From 12 crystals that contain cadmium, a crystal with an effective hole mass of 0.65 mₑ, within 0.04 mₑ, is to be found. Candidates are calculated singly with AM05 in SIESTA.

The band gap of each candidate is known from earlier calculations and is listed below.

```
candidate     structure  band gap (eV)
ZnCdSn2O6            R3           1.08
Cd3SeS2            Imm2           1.00
MgCd2HgSe4           Cm           0.70
Na2Cd3Te4         P-43m           1.04
MgCd3Te2Se2        P3m1           0.61
ZnCd3TeSe3         Amm2           0.74
MgZn6CdO8            Pm           0.83
Mg3CdO4            P3m1           1.23
ZnCd3Te2Se2        Amm2           0.59
MgCdO2             P3m1           0.82
CdSiAs2           I-42d           0.62
MgCd4HgSe4S2         Cm           0.87
```

The choice is guided by a trend seen in earlier results for crystals that contain cadmium: the band gap and the effective hole mass mostly rise together.

The first candidate is ZnCdSn2O6, with an effective hole mass of 2.43 mₑ. Too high. A smaller band gap is chosen next, that of ZnCd3Te2Se2 (0.59 eV), which yields 0.16 mₑ. A linear estimate from the last two results places the target near a band gap of 0.70 eV. The closest remaining candidate, MgCd2HgSe4 at 0.70 eV, yields 0.20 mₑ. The result is too low. MgCdO2, whose band gap is larger at 0.82 eV, follows and gives 0.63 mₑ. This matches 0.65 mₑ within the tolerance, so the search is concluded with this crystal.